Calculations with PET-OMat-S in UPET are made for one candidate after another, to find which of 11 crystals that contain oxygen has a density of 6.00 g/cm³ within 0.10 g/cm³. For all candidates the mean atomic mass is known in advance, as listed here.

| candidate | mean atomic mass (u) |
|---|---|
| Ba2ZrO4 (I4/mmm) | 61.4 |
| Ba2TaFeO6 (P4/mmm) | 60.7 |
| TaVSb2O10 (Amm2) | 45.4 |
| K2NbBiO6 (P4/mmm) | 47.6 |
| KGdO2 (R-3m) | 57.1 |
| Sr2CrAgO4 (P4/mmm) | 49.9 |
| NaMnAsO4 (Pnma) | 31.0 |
| Ba2LaNi3O7 (Pmmm) | 54.0 |
| HfCdO3 (Pnma) | 67.8 |
| Zn3O4 (Fd-3m) | 37.2 |
| ZnCdO2 (Pmc2_1) | 52.4 |

Among crystals that contain oxygen, a higher mean atomic mass has in earlier results mostly gone with a higher density. The search makes use of this. The first candidate is NaMnAsO4, whose density comes out as 3.84 g/cm³. The result falls short of the target, so the search turns to a higher mean atomic mass. With Sr2CrAgO4, whose mean atomic mass is 49.9 u, the value is 5.55 g/cm³. A linear estimate places the target at a mean atomic mass of about 54.9 u. Among the remaining candidates, Ba2LaNi3O7 is nearest with 54.0 u, and its result is 6.25 g/cm³. The last two results, joined by a straight line, point to a mean atomic mass near 52.5 u. The closest remaining candidate, ZnCdO2 (52.4 u), gives 5.98 g/cm³. This crystal fulfils the requirement. No further candidates are examined.